This search goes through 17 crystals that contain germanium to find a minimum direct gap of 0.26 eV, within 0.05 eV. We calculate the minimum direct gap with LDA in SIESTA 5.4.2 for one crystal at a time. A relaxation with rev-vdW-DF2 precedes these calculations and supplies the structures. Each candidate comes with a known mean atomic mass, as listed below:

<table>
<tr><th>candidate</th><th>mean atomic mass (u)</th></tr>
<tr><td>Ga2Ge2O5 (P-3m1)</td><td>41</td></tr>
<tr><td>Sc2GeSb2Te7 (P3m1)</td><td>108</td></tr>
<tr><td>Ge2Bi2Te5 (R3m)</td><td>133</td></tr>
<tr><td>GePbO2 (Cm)</td><td>78</td></tr>
<tr><td>Ge2Sb2Te5 (P-3m1)</td><td>114</td></tr>
<tr><td>ZrGeO3 (I4/m)</td><td>42</td></tr>
<tr><td>Ge3Cl8 (P2_1/c)</td><td>46</td></tr>
<tr><td>Ge4TeSeS2 (Pm)</td><td>70</td></tr>
<tr><td>PtGeO2 (P4mm)</td><td>75</td></tr>
<tr><td>AlGe2SbS5 (P3m1)</td><td>50</td></tr>
<tr><td>GeBiSbSe4 (R3m)</td><td>103</td></tr>
<tr><td>MgGeTe3 (Pm)</td><td>96</td></tr>
<tr><td>Ge2As2Te5 (P-3m1)</td><td>104</td></tr>
<tr><td>Ge8Se7S (Cm)</td><td>73</td></tr>
<tr><td>Y2Ge2Te5 (P-3m1)</td><td>107</td></tr>
<tr><td>GeSe (Pnma)</td><td>76</td></tr>
<tr><td>ScGe2SbTe5 (P3m1)</td><td>106</td></tr>
</table>

The choice follows a trend from earlier results for crystals that contain germanium: those with a higher mean atomic mass mostly have a smaller minimum direct gap.

The search starts with Ga2Ge2O5, whose minimum direct gap comes out as 0.92 eV.

This is too high, so the next candidate has a higher mean atomic mass: GeSe, with 76 u. It gives 0.89 eV.

A higher mean atomic mass should bring the value down, so we try Ge2Sb2Te5 (114 u) and find 0.27 eV.

This value meets the target of 0.26 eV, so the search has found its crystal.